The question here is at which biaxial strain in the (001) plane the density of states near the Fermi level of IrRuSiGe (P4mm) reaches 0.50 states/eV per atom, within 0.01 states/eV per atom, and we answer it with PBEsol calculations in the unnamed plane-wave code. Keep in mind, though, that runs are possible at -1, -0.5, 0, +0.5 and +1 % and nowhere in between.

We start at +1 %, which gives 0.54 states/eV per atom. The first run lay at the limit of the available settings, and its value is too high. Of the settings left, 0 % is taken next. The result is 0.47 states/eV per atom. From the last two runs, a straight line suggests about +0.43 %. So +0.5 % is next, being the nearest we have, and it comes out at 0.50 states/eV per atom. That meets the target. At +0.5 % we have 0.50 states/eV per atom, and it took three runs to get there.